The lattice parameter c of YNbCS (R3m) as a function of pressure

The question is which pressure gives YNbCS (R3m) a lattice parameter c of 18.329 Å, within 0.010 Å. Runs at several settings with r2SCAN in VASP answer it. For reference, the available settings are 0, 1.5, 3 and 6 GPa, and no others.

The search starts at 6 GPa, with a result of 18.222 Å. The current value is too low. From physics, pressure usually shortens the lattice parameters, so the search steps to 1.5 GPa. This gives 18.391 Å. The last two points define a straight line that meets the target at about 3.2 GPa. At 3 GPa, the closest available setting, the value is 18.332 Å. This falls within the tolerance, so the search is complete.